Which biaxial strain in the (11-20) plane gives Mn6SnBi (P-6m2) a volume per atom of 14.06 Å³? A deviation of up to 0.02 Å³ is accepted. The volume per atom is calculated with PBE in the unnamed code. The available settings are -3, -2, -1 and 0 %. No others can be computed.

The first setting tried is -3 %. It yields 13.91 Å³.

So far the result is too low. We know that stretching a crystal usually gives it more volume. That points to -2 %, which gives 14.05 Å³.

At -2 % we have 14.05 Å³, close enough to 14.06 Å³. The search ends after two runs.